# Matching a wanted elastic constant C33 across crystals of space group P-6m2

This workflow searches 11 crystals of space group P-6m2 for one whose elastic constant C33 equals 114 GPa to within 20 GPa, calculating candidates one after another with SevenNet-l3i5 in SevenNet.

For each candidate, the volume per atom is known from previous calculations. The values are as follows.

| candidate | volume per atom (Å³) |
|---|---|
| Ti6PdIr | 16.318 |
| MgNi4Si | 11.618 |
| Ta2Nb3N5 | 11.042 |
| La2ZrS2N2 | 20.824 |
| FeNiIr2 | 12.568 |
| LuY2ScO6 | 14.355 |
| Sr2NiCuP2 | 20.524 |
| Fe2AsBr | 16.622 |
| Mg3CuS4 | 20.262 |
| KAgMo2C2 | 16.199 |
| Al2CuAgO4 | 10.841 |

For crystals of space group P-6m2, a larger volume per atom has mostly been found together with a lower elastic constant C33 in earlier results. The search uses this to decide which candidate to calculate next. The first calculation, for FeNiIr2, yields 557 GPa. With the last result too high, Sr2NiCuP2 is chosen next for its larger volume per atom of 20.524 Å³. Its calculation gives 93 GPa. Drawing a straight line through the two most recent results places the target near a volume per atom of 20.164 Å³. The nearest remaining crystal is Mg3CuS4, at 20.262 Å³, which yields 95 GPa. With this value the crystal meets the requirement, and no further candidates need to be calculated.